**Matching a target in-plane stress of MoP (WC type) through adjustment of the biaxial strain in the (0001) plane**

This section seeks the biaxial strain in the (0001) plane for which MoP (WC type) attains an in-plane stress of −4.6 GPa, allowing a deviation of 0.6 GPa. The in-plane stress is calculated with SevenNet-l3i5 using SevenNet. Runs were possible at -2.4, -1.2, +1.2 and +2.4 % only, and the discussion below is confined to these settings.

As a starting point, the calculation at −2.4 % gives −6.5 GPa.

At −1.2 %, the calculation gives −3.4 GPa. This setting was selected because the preceding value was too low and because more stretching needs more tensile stress.

No available setting reproduces the target of −4.6 GPa within the tolerance. The target lies between the results for the neighbouring settings −2.4 % and −1.2 %, yet neither is sufficiently close. The nearer of the two is −1.2 %, with −3.4 GPa, and a linear interpolation between the two results reaches the target at approximately −1.7 %.